Which of 14 crystals that contain tellurium has a maximum zone-centre phonon frequency without LO shift of 129.03 cm⁻¹, within 10.00 cm⁻¹? To answer this, the maximum zone-centre phonon frequency without LO shift of one candidate after another is calculated with PBEsol in the unnamed code. For all candidates, the mean atomic mass is known in advance, as shown below.

\begin{tabular}{lr}
\hline
candidate & mean atomic mass (u) \\
\hline
Mg3BeTe4 (P-43m) & 74.04 \\
Tl2CuAgTe4 (I-4) & 136.32 \\
RbTlTe2 (P6\_3/mmc) & 136.26 \\
TeO3 (R-3c) & 43.90 \\
In2CuAsTe2 (I-4m2) & 103.88 \\
Zn2CdTe3 (I-4m2) & 104.33 \\
Cu3SbTe4 (I-42m) & 102.85 \\
Sc2GeTe3Se (Imm2) & 89.19 \\
NaMg2AlTe4 (I-42m) & 76.12 \\
Zn2GaAgTe4 (I-42m) & 102.34 \\
Tl2BiSbTe4 (C2/m) & 156.24 \\
Eu2HgTe2Se (I4/mmm) & 139.78 \\
GeSn4Te2S3 (R3m) & 89.88 \\
Zn2GaCuTe4 (I-42m) & 96.80 \\
\hline
\end{tabular}

Previous work on crystals that contain tellurium indicates that a higher mean atomic mass usually accompanies a lower maximum zone-centre phonon frequency without LO shift. This relation helps decide which candidate to try next.

We begin with NaMg2AlTe4, for which the calculation gives 309.75 cm⁻¹.

Since the last result is too high, Zn2CdTe3 is chosen next for its higher mean atomic mass of 104.33 u. The calculation gives 184.15 cm⁻¹.

The value is above the target. The next candidate therefore has a higher mean atomic mass: RbTlTe2, at 136.26 u, gives 119.27 cm⁻¹.

This crystal meets the requirement, and the search is complete after three runs.